## Finding the pressure at which LiI (rock salt) reaches a target minimum direct gap

Target: a minimum direct gap of 4.913 eV for LiI (rock salt), within 0.030 eV. Setting to vary: pressure. Each value is calculated with PBE in VASP 6.6.1. Runs are possible only at 0, 1, 2, 3 and 4 GPa.

The search begins at 0 GPa, where the value is 4.265 eV. As the first run was made at an end of the range and fell short, there is just one direction left to explore. Trying 1 GPa gives 4.453 eV. The last two runs define a straight line. It meets the target at roughly 3.4 GPa. At 3 GPa, the nearest setting, we get 4.779 eV. The linear estimate from the last two runs is about 3.8 GPa. We take 4 GPa, the closest available setting. The result is 4.915 eV. This meets the target of 4.913 eV. The search took four runs.